The question is which thickness of a film with (11-20) faces brings the electron affinity of ZnO (wurtzite) to 4.4 eV, within 0.1 eV. Calculations with PBE in GPAW 26.7.0 answer it. Runs are available only at 4.9, 6.6, 8.2 and 9.9 Å.

First run, at 8.2 Å: 4.8 eV.

Above target, direction not yet known. A second run at 4.9 Å yields 4.4 eV.

This meets the target. Result: 4.9 Å, 4.4 eV, after two runs.